This section looks among 10 crystals that contain phosphorus for one whose density lies within 0.10 g/cm³ of 2.20 g/cm³. Each candidate was calculated in turn with PBE+D3(BJ) in GPAW 26.7.0. The candidates and their known mean atomic masses are as follows.

| candidate | mean atomic mass (u) |
|---|---|
| Al3GaP4 (P-43m) | 34 |
| Hf2PS2Cl (Pm) | 81 |
| AlB3P4 (Pmm2) | 23 |
| RhP4 (Immm) | 45 |
| Al2GaAs2P (I-4m2) | 51 |
| Al2SbP (R3m) | 52 |
| SiGe5P6 (Cm) | 48 |
| Ge2AsP (Cm) | 63 |
| B2SbP (P3m1) | 44 |
| PtPBr (P3m1) | 102 |

For crystals that contain phosphorus, earlier results indicate that the density is mostly higher where the mean atomic mass is higher. I chose the candidates accordingly. I began with Al3GaP4, which gave 2.79 g/cm³. With the result too high, a lower mean atomic mass was called for, and AlB3P4 (23 u) came next, giving 2.24 g/cm³. With this result inside the tolerance, this crystal is the one sought, found after two runs.